### Selection of crystals of three elements with a given shear modulus

Which of 10 crystals of three elements has a shear modulus of 41 GPa, within 6 GPa? The shear modulus is calculated with PET-OMat-S in UPET 0.3.1, one candidate at a time. The volume per atom of each candidate, known from earlier calculations, is listed below.

```
candidate,structure,volume per atom (Å³)
LaVZn2,P4/mmm,19.94
Ca4SiGe7,R3m,24.28
Si4PbC5,Cm,11.79
HfNb2O6,C222,24.46
TaNb7N8,P-6m2,10.91
NaSbTe2,P4/mmm,30.69
Mn4FeNi5,P4/mmm,12.09
Co5PtSi3,Amm2,12.02
InCuO2,R-3m,14.24
BaCu2S3,Cmcm,20.96
```

For crystals of three elements, earlier results indicate that the shear modulus is mostly lower where the volume per atom is larger. The choice of candidates follows this.

1. The first candidate is TaNb7N8, with a shear modulus of 177 GPa.
2. The result exceeds the target. The next candidate therefore has a larger volume per atom: HfNb2O6 (24.46 Å³), which gives 10 GPa.
3. A straight line through the last two results puts the target at a volume per atom of about 21.94 Å³. Of the remaining candidates, BaCu2S3 comes nearest (20.96 Å³) and gives 11 GPa.
4. Being below the target, this calls for a smaller volume per atom. LaVZn2, at 19.94 Å³, gives 21 GPa.
5. Below the target, the search moves to a smaller volume per atom and takes InCuO2 (14.24 Å³). This gives 41 GPa.

This crystal meets the target of 41 GPa within the tolerance, and the search stops.